The question addressed here is at which thickness of a film with (100) faces the surface energy of NiGe (Pnma) reaches 1.705 J/m², within 0.005 J/m². It is answered by PBE calculations in the unnamed code. The set of settings at which runs are possible is limited to 5.4, 8.1, 10.8 and 13.5 Å.

The initial run is made at 5.4 Å and yields 1.530 J/m². The search began at an extreme of the available settings. The value obtained there was too low, which leaves only settings on one side. Of these, 8.1 Å is taken next and gives 1.690 J/m². The last step went in the right direction but not far enough. The next run, at 10.8 Å, further along, gives 1.702 J/m². Since this is within the tolerance, the search terminates here, having required three runs.